Calculations with r2SCAN, run in GPAW 26.7.0, were used to find the thickness of a film with (001) faces that brings the minimum direct gap of MgSe (rock salt) to 2.813 eV, allowing a deviation of 0.010 eV. Calculations for this entry are available only at 8.2, 10.9, 13.6 and 16.3 Å.

The opening run is made at 13.6 Å and comes out at 2.902 eV. Since the result is too high and one run cannot indicate the direction, 8.2 Å is tried next, with the result 3.083 eV. That moved away from the target. Going to the other side, to 16.3 Å, gives 2.812 eV. This meets the target of 2.813 eV within the tolerance, and the search is complete.